Which of the films that contain arsenic has the wanted ionisation energy?

To find which of 9 films that contain arsenic has an ionisation energy of 4.4 eV within 0.1 eV, we run PBEsol calculations in the unnamed code, one candidate at a time.

Earlier calculations give the mean nearest-neighbour distance of each candidate, as listed below.

\begin{tabular}{lrrr}
\hline
candidate & crystal structure & film & mean nearest-neighbour distance (Å) \\
\hline
Ga3InSbAs3(010) & Cm & 10.4 Å & 2.4909 \\
Al2GaAsP2(010) & Imm2 & 7.8 Å & 2.3551 \\
Al4Sb3As(11-20) & R3m & 8.5 Å & 2.5746 \\
In6SbAs3P2(10-10) & P31m & 6.4 Å & 2.5743 \\
CdPbAsP(010) & Cc & 4.3 Å & 2.5391 \\
In2AsN(11-20) & P3m1 & 5.8 Å & 2.2393 \\
PaSbAs(100) & – & 9 Å, As at the surface & 2.8735 \\
BaCd2As2(10-11) & P-3m1 & 10.4 Å & 2.7657 \\
In2SbAs(110) & I-42d & 8.9 Å & 2.6731 \\
\hline
\end{tabular}

The choice is guided by earlier results for films that contain arsenic: those whose mean nearest-neighbour distance is larger mostly have an ionisation energy that is lower.

The first candidate is Ga3InSbAs3(010), with an ionisation energy of 4.8 eV.

Since the result is above the target, the next candidate should have a larger mean nearest-neighbour distance. We pick BaCd2As2(10-11) (2.7657 Å), which gives 4.4 eV.

That makes it the crystal the search was after, and it ends after two runs.